Our aim was to identify, among 8 crystals of three elements, a crystal with a maximum zone-centre phonon frequency without LO shift of 549.77 cm⁻¹ to within 30.00 cm⁻¹. Each candidate's maximum zone-centre phonon frequency without LO shift was calculated in turn with RPBE in the unnamed code.

For each of the candidates, the mean nearest-neighbour distance is available from previous calculations, as shown below.

| candidate | structure | mean nearest-neighbour distance (Å) |
|---|---|---|
| BaTiO3 | R3m | 2.048 |
| ZrTiH2 | Pmmm | 1.942 |
| Zn4SeS3 | P3m1 | 2.399 |
| Cd4SeS3 | P3m1 | 2.614 |
| LiAlO2 | R-3m | 1.996 |
| VBC2 | P6_3mc | 1.746 |
| Li8Se3O | Pm-3m | 2.369 |
| CaSO4 | F-43m | 1.618 |

Since earlier work on crystals of three elements found that a larger mean nearest-neighbour distance usually accompanies a lower maximum zone-centre phonon frequency without LO shift, the candidates were chosen with this in mind.

For Cd4SeS3, the first candidate, the maximum zone-centre phonon frequency without LO shift turned out to be 266.57 cm⁻¹. With the value below the target, we moved to Li8Se3O, whose mean nearest-neighbour distance of 2.369 Å is smaller, and found 514.86 cm⁻¹. The result was too low. We therefore chose a candidate with a smaller mean nearest-neighbour distance, LiAlO2 with 1.996 Å, and obtained 694.95 cm⁻¹. With the value above the target, we moved to BaTiO3, whose mean nearest-neighbour distance of 2.048 Å is larger, and found 567.40 cm⁻¹. With this result the sought crystal had been found, and no further candidates were examined.